# Finding the pressure that gives AlFe3 (Fm-3m) the wanted minimum optical phonon frequency

We look for the pressure that gives AlFe3 (Fm-3m) a minimum optical phonon frequency of 215.9 cm⁻¹, within 1.0 cm⁻¹. Each run is a PBEsol calculation in GPAW. Pick the setting from this list: 0, 2.5, 5 and 10 GPa. Other values cannot be run.

The first run is at 2.5 GPa. It gives 222.6 cm⁻¹. The result is above the target. To find the direction, we run at 10 GPa. This gives 241.9 cm⁻¹. A linear estimate from the last two runs gives about −0.1 GPa. The nearest setting available is 0 GPa. There we get 216.4 cm⁻¹. This lies within the tolerance. The search took three runs.